**Tuning the density of ZrRu (CsCl type) by pressure**

For ZrRu (CsCl type), the density depends on the pressure. This search finds the pressure that gives a density of 9.589 g/cm³, within 0.020 g/cm³. The calculations are done with PBEsol in GPAW 26.7.0. The available settings are limited to 0, 2, 4 and 8 GPa.

The starting setting is 0 GPa. The calculated value there is 9.486 g/cm³. The current value is too low. It is known that pressure raises the density. The search therefore moves to 4 GPa, which gives 9.671 g/cm³.

The last two results define a straight line. This line meets the target at about 2.2 GPa. The next run uses the nearest setting, 2 GPa, and gives 9.580 g/cm³. The target of 9.589 g/cm³ is reached within the tolerance. The search stops after three runs.